Suppose we want the mean nearest-neighbour distance of BN (P6_3/mmc) to be 1.4469 Å, give or take 0.0030 Å. What biaxial strain in the (0001) plane is needed? Calculations with r2SCAN+rVV10, using VASP 6.6.1, will tell us. Runs are possible at -2.4, -1.2, 0, +1.2 and +2.4 %, and at no other settings in between or beyond these.

At +1.2 %, the first run comes out at 1.4621 Å. At the moment the value is too high. It helps to recall that stretching a crystal usually moves its atoms apart. Following this, we choose 0 %, and the result is 1.4448 Å. This is near enough to 1.4469 Å, so we stop after two runs.